## Looking for the right formation energy among crystals of space group Pn-3m

Calculations with PET-OMat-S in UPET 0.3.1 are made one candidate at a time, to find which of 10 crystals of space group Pn-3m has a formation energy of -0.224 eV/atom, within 0.010 eV/atom.

Each candidate's mean nearest-neighbour distance has been calculated before, and the values are listed below.

| candidate | mean nearest-neighbour distance (Å) |
|---|---|
| Cd3As2 | 2.81 |
| Sn3Sb2 | 3.09 |
| Al2NiCu5 | 2.51 |
| Zn3Sb2 | 2.78 |
| Hg3Sb2 | 2.98 |
| CuAg2Au3Sn2 | 2.92 |
| Zn3As2 | 2.58 |
| MgCd3Ge2 | 2.84 |
| Cd3Bi2 | 3.06 |
| Mg3ZnSi2 | 2.71 |

Among crystals of space group Pn-3m, a larger mean nearest-neighbour distance has mostly gone together with a higher formation energy in earlier results, and that pattern guides the search. The first candidate is Zn3As2, and its formation energy comes out as 0.020 eV/atom. Too high, then. Next is Al2NiCu5, whose mean nearest-neighbour distance of 2.51 Å is smaller, and it yields -0.221 eV/atom. This crystal fits, and the search ends here.